**Candidates for a given band gap from crystals of three elements**

Among 12 crystals of three elements, which one has a band gap of 4.777 eV? The tolerance is 0.100 eV. Candidates are calculated one after another with r2SCAN+rVV10 in VASP 6.6.1. The atomic positions and cell shapes were taken from a prior r2SCAN relaxation.

Below, the candidates are listed with their known mean atomic mass.

```
candidate  structure  mean atomic mass (u)
MoSnS4           I-4                    57
ZrSiO4          Pmmm                    31
ZnGeO2          R-3m                    43
YAl3Te4         I422                    85
TiSi3O8         P3m1                    22
In2B3N5         Imm2                    33
YMgAg          P-62m                    74
RuWO5           Amm2                    52
Si5SnC6           R3                    28
Al2PtRh       P4/mmm                    88
Si8Ge5C          R3m                    43
In3As2P        I-4m2                    88
```

Among crystals of three elements, a higher mean atomic mass mostly goes with a smaller band gap. The search uses this rule to choose the next candidate. The first candidate is ZnGeO2. Its band gap comes out as 0.643 eV. The result falls short of the target. So we choose TiSi3O8, whose mean atomic mass is lower at 22 u. Its result is 4.728 eV. This matches the target of 4.777 eV within the tolerance. It is the crystal that was sought.